Finding the biaxial strain in the (11-20) plane at which LiTiS2 (P-3m1) reaches a chosen mean nearest-neighbour distance

For LiTiS2 (P-3m1), the question is what biaxial strain in the (11-20) plane gives a mean nearest-neighbour distance of 2.469 Å, within 0.001 Å. Runs at different settings were calculated in Quantum ESPRESSO with PBEsol. No settings other than -0.8, 0, +0.8 and +1.6 % can be used in the calculations.

The first run, at 0 %, gives 2.464 Å. Because stretching a crystal usually moves its atoms apart, and the value at this point is too low, it makes sense to move to +0.8 %. This run gave 2.470 Å. This meets the target of 2.469 Å within the tolerance, and the search ends.